**Tuning the density of SiC (zinc blende) by pressure**

Goal: find the pressure at which SiC (zinc blende) has a density of 3.197 g/cm³, within 0.010 g/cm³. We use PBE calculations in SIESTA. Values are available at 0, 5, 10 and 15 GPa. Other settings have no entries.

The search begins at 0 GPa, with a result of 3.130 g/cm³.

So far the result is too low. We know that pressure raises the density. This points to 5 GPa, which gives 3.202 g/cm³.

This meets the target of 3.197 g/cm³. The setting is 5 GPa, with 3.202 g/cm³. The search took two runs.

Interpolating between the runs gives about 4.65 GPa for exactly 3.197 g/cm³.